Finding the pressure that gives AlCo (CsCl type) a set Fermi velocity

At which pressure does the Fermi velocity of AlCo (CsCl type) come to 3.02 ×10⁵ m/s, within 0.01 ×10⁵ m/s? We find out with LDA in FLEUR MaX-R8.1. Before these calculations we relax all structures with PBEsol. Our data set gives results at 0, 3, 6 and 12 GPa only.

At 0 GPa the calculation gives 2.97 ×10⁵ m/s. With the first run placed at the extreme end of the range and its result too low, the search could only move in one direction. 6 GPa was therefore tried next, giving 3.08 ×10⁵ m/s.

A straight line through the last two runs reaches the target at about 2.7 GPa. The nearest available setting is 3 GPa. It gives 3.02 ×10⁵ m/s. The result is within the tolerance, so no further run is needed.

Read the table from top to bottom to follow the runs as they happened.

```
pressure (GPa)  mean Fermi velocity (×10⁵ m/s)
0                                         2.97
6                                         3.08
3                                         3.02
```